## Tuning the volume per atom of HfSn3O8 (P2) through the pressure

We search for the pressure that gives HfSn3O8 (P2) a volume per atom of 12.39 Å³ within 0.04 Å³. The volume per atom is calculated with PET-OMat-S in UPET. Only the settings 0, 3, 6 and 12 GPa are available for calculation.

The first run, at 12 GPa, gives 11.64 Å³. The last result was too low. The relevant physical fact is that pressure lowers the volume per atom. Accordingly, 3 GPa was chosen next. This run gave 12.19 Å³. The last two runs, joined by a straight line, point to about -0.3 GPa. The closest available setting, 0 GPa, gives 12.39 Å³. The target is met within the tolerance. The search ends with this run.